At which share of Pb replaced by Sn does the mean nearest-neighbour distance of PbTe (rock salt) reach 3.1385 Å, within 0.0040 Å? We answer this with PET-OMAD-S calculations in UPET 0.3.1. Only the settings 0, 25, 50, 75 and 100 % are available, so the search is limited to these values.

We start at 25 % and get 3.2035 Å.
Since the value is too high and one run cannot tell the direction, we also run at 50 %. The result is 3.1851 Å.
The step helped but was too small. A run further along, at 100 %, gives 3.1404 Å.
The value lies within the tolerance of the target, so no further runs are needed.